Goal: which of 13 crystals that contain scandium has a shear modulus of 43 GPa, within 5 GPa? Shear modulus calculated one candidate at a time, with PET-OMat-S in UPET. Earlier calculations give the formation energy of each candidate. They are listed below.

| candidate | formation energy (eV/atom) |
|---|---|
| Sc2AlInN4 (C2/m) | −1.134 |
| Y3Sc3InN7 (R3m) | −1.534 |
| Y6ScInN8 (P2/m) | −1.536 |
| ScAlGa2In2N6 (Cm) | −0.626 |
| Sc2HfN3 (P-3m1) | −1.985 |
| Li6ScPb (R-3m) | −0.036 |
| ScNbGe2 (Pmn2_1) | −0.562 |
| ScAlInBP4 (Cm) | −0.314 |
| Sc3CoBC3 (Cm) | −0.485 |
| ScHfGaAu (F-43m) | −0.504 |
| MgScTlAg (F-43m) | −0.250 |
| YScInN3 (P3m1) | −1.133 |
| YSc4N5 (I4/mmm) | −1.889 |

We pick using a trend seen before in crystals that contain scandium. Those with a higher formation energy mostly have a lower shear modulus. The trend is not assumed beyond crystals that contain scandium.

Began with YSc4N5, which gives 140 GPa.

The value is too high. With a higher formation energy of −0.562 eV/atom, ScNbGe2 is next and gives 58 GPa.

Linear estimate: formation energy near −0.319 eV/atom. Nearest remaining candidate is ScAlInBP4, at −0.314 eV/atom. Got 40 GPa.

That matches the target of 43 GPa. This is the crystal we looked for.